Using r2SCAN in the unnamed code, we compute the maximum zone-centre phonon frequency without LO shift of 10 crystals that contain silver one by one until a candidate reaches 317.45 cm⁻¹ within 10.00 cm⁻¹. For each candidate, the mean nearest-neighbour distance is known from earlier calculations, as the following table shows.

\begin{tabular}{lr}
\hline
candidate & mean nearest-neighbour distance (Å) \\
\hline
Cu3Ag3Sn2 (P-6m2) & 2.79 \\
Mg2InAgS4 (I-42m) & 2.47 \\
LiTa2AgSe6 (R3) & 2.48 \\
GaAgSe2 (I-42d) & 2.48 \\
In2AgAuS4 (I-4) & 2.50 \\
AgIr2W (P4/mmm) & 2.71 \\
LiAl2AgS4 (I-4) & 2.32 \\
LaAgO2 (R-3m) & 2.14 \\
Ag3Pd (I4/mmm) & 2.85 \\
Ag5Sn (R32) & 2.94 \\
\hline
\end{tabular}

The choice of candidates follows a trend seen in earlier results for crystals that contain silver. In these, a larger mean nearest-neighbour distance usually comes with a lower maximum zone-centre phonon frequency without LO shift.

We start with LaAgO2 and obtain a maximum zone-centre phonon frequency without LO shift of 575.37 cm⁻¹. A larger mean nearest-neighbour distance should lower the result, so we calculate AgIr2W, with 2.71 Å, and find 188.70 cm⁻¹. A linear estimate from the last two results places the target near a mean nearest-neighbour distance of 2.52 Å. The nearest remaining candidate, In2AgAuS4 with 2.50 Å, yields 318.84 cm⁻¹. The value matches the target of 317.45 cm⁻¹ within the tolerance, so this crystal ends the search after three runs.